For ZrTiTa2Si4 (Pmm2) we set out to find the strain along [010] under uniaxial stress at which its volume per atom reaches 16.242 Å³, within 0.008 Å³, by calculation with PBE in VASP. The calculations could only be carried out at -1.5, -0.75, 0, +0.75 and +1.5 %, so the answer has to be read from these settings.

The search opened with a run at 0 %, which gave 16.204 Å³.

The value obtained so far was too low, and since stretching a crystal usually gives it more volume, the search moved to +0.75 %, which gave 16.238 Å³.

This lies within the tolerance, so the search ended here after two runs.